### Finding the strain along [001] under uniaxial stress for a set density of states near the Fermi level in CoNi3O4 (Cmmm)

At which strain along [001] under uniaxial stress does the density of states near the Fermi level of CoNi3O4 (Cmmm) come to 0.91 states/eV per atom, within 0.01 states/eV per atom? Calculations with PBE in SIESTA 5.4.2 answer this. Runs are possible at 0, +1, +2 and +3 % only.

At 0 %, the first calculation gives 1.02 states/eV per atom.
The first result, from a setting at the end of the range, lies above the target. The remaining settings all lie on one side, and the search picks +2 % from them. This run returns 0.96 states/eV per atom.
A linear estimate from the last two runs puts the target near +3.7 %. The run at +3 %, the closest setting available, gives 0.90 states/eV per atom.
With this result inside the tolerance, the search concludes after three runs.

The table that follows collects the runs described above in chronological order.

```
strain (%)  DOS within 0.2 eV of the Fermi level (states/eV per atom)
0                                                                1.02
2                                                                0.96
3                                                                0.90
```